At which biaxial strain in the (0001) plane does the minimum direct gap of MgZnSn2O6 (R3) reach 2.10 eV, within 0.02 eV? We answered this with calculations using PBE in VASP. The available runs are restricted to -2, -1, 0, +1 and +2 %, and intermediate settings were not computed.

Starting at 0 %, we obtain 1.95 eV.

That falls short of the target. To learn which way to move, we ran a second calculation at -2 %, with a result of 2.09 eV. That is close enough to the target, 2.10 eV, and the search stops here after two runs.